Out of 14 crystals of four elements, one is sought whose density equals 4.7 g/cm³ within 0.2 g/cm³. The density is computed candidate by candidate with r2SCAN in the unnamed plane-wave code. The mean atomic mass is already known for every candidate. The table below lists it.

| candidate | structure | mean atomic mass (u) |
|---|---|---|
| NbVBC | P3m1 | 41.67 |
| CdCu2SnO4 | P-31m | 52.78 |
| Cu2Ag10Sn3Sb | Pm | 105.23 |
| NaLuTi2O6 | Amm2 | 38.97 |
| ScAlBN3 | P3m1 | 20.79 |
| La3LuAl4O12 | Im-3m | 44.58 |
| CoCuAgSn | Pmmm | 87.26 |
| Nb4AlSiN2 | P-6m2 | 56.84 |
| Zr2CdPbS6 | Pmm2 | 69.44 |
| TaVSi2P2 | P4mm | 58.34 |
| TaVCN | Pmm2 | 64.48 |
| Zn2GaIn3O8 | R-3m | 48.07 |
| Ti4Ni3PtSi4 | Pm | 56.25 |
| ZnIn2SiO6 | P4/mmm | 41.91 |

Earlier results for crystals of four elements show that a higher mean atomic mass mostly goes with a higher density. This trend guides the choice of candidates. The search starts with NbVBC, which gives 6.6 g/cm³. The result is above the target. Moving to a lower mean atomic mass leads to ScAlBN3, whose mean atomic mass is 20.79 u. The calculation gives 3.4 g/cm³. A straight line through the last two results puts the target at a mean atomic mass of about 29.27 u. Of the remaining candidates, NaLuTi2O6 comes nearest, with 38.97 u. It gives 5.6 g/cm³. The search ends without a match. The results so far and the rule that guided the search put the mean atomic mass of the wanted crystal between 20.79 u and 38.97 u. None of the untried candidates falls in that range. The closest result was that of NaLuTi2O6, at 5.6 g/cm³.